This section searches 12 crystals of space group Cm for a crystal with a volume per atom of 9.93 Å³, to within 0.50 Å³. Each candidate in turn is calculated in SIESTA with LDA. As a guide, the known mean atomic mass of each candidate is collected in the table that follows.

| candidate | mean atomic mass (u) |
|---|---|
| VWMo2SeO7 | 51 |
| Ga2AsP | 61 |
| AlGa2InSbAs3 | 78 |
| SnC7 | 25 |
| Rb3Ge3I6Br2Cl | 95 |
| MoPbSe2S2 | 88 |
| Ta3NbO10 | 57 |
| Zn2Al5Cu3 | 46 |
| NbWTe4 | 131 |
| MgCd3Se2S2 | 73 |
| Si7Ge4Sn | 50 |
| Ni2PdPt2 | 123 |

Among crystals of space group Cm, a higher mean atomic mass has mostly gone together with a larger volume per atom in earlier results, and the search makes use of this.

A first calculation, for Rb3Ge3I6Br2Cl, yields a volume per atom of 34.87 Å³. The result lies above the target. The next candidate therefore has a lower mean atomic mass, namely SnC7 at 25 u, and gives 10.07 Å³. The crystal sought is therefore this one, found within the tolerance of the target after two runs.